Aim: to find the pressure at which the mean nearest-neighbour distance of MgGeO3 (R32) reaches 1.9310 Å, within 0.0010 Å. Method: SevenNet-0+D3(BJ) calculations in SevenNet 0.13.0. Only the settings 0, 2, 4 and 8 GPa are available for the calculations.

Starting at 0 GPa, the calculation yields 1.9377 Å. At this stage the result is too high, and pressure usually brings the atoms closer together. Setting 2 GPa is therefore run next. It gives 1.9314 Å. With this result inside the tolerance, the search is concluded.